# Locating a chosen density within crystals of space group P4/mmm that contain nitrogen

Among 11 crystals of space group P4/mmm that contain nitrogen, I searched for one whose density equals 1.758 g/cm³ to within 0.200 g/cm³, using PBE calculations in VASP, one candidate at a time. The mean atomic mass of each candidate is already known and is listed in the following table.

| candidate | mean atomic mass (u) |
|---|---|
| ScSb2N3 | 55 |
| Ca3Zr2N | 53 |
| Al2RuCN2 | 33 |
| Al3RuN | 39 |
| La6N | 121 |
| ScTa2N3 | 75 |
| Ho2Sb2N | 117 |
| LiZrN | 37 |
| Be2N | 11 |
| Ba2NF | 77 |
| Zr5TiN6 | 49 |

I picked the next candidate using a trend seen in earlier results for crystals of space group P4/mmm that contain nitrogen, where those with a higher mean atomic mass mostly also have a higher density.

The first candidate is Al3RuN, whose density comes out as 5.376 g/cm³. The value is above the target. Moving to a lower mean atomic mass, I calculated Al2RuCN2, whose mean atomic mass is 33 u, and found 5.396 g/cm³. This does not follow the rule of thumb: Al2RuCN2 lies further from the target. The mean atomic mass alone therefore does not decide the result, and I continued. To bring the result down, I turned to Be2N, which has a lower mean atomic mass of 11 u. Its result is 1.645 g/cm³. That is within the tolerance of the target, and I stopped the search at this crystal.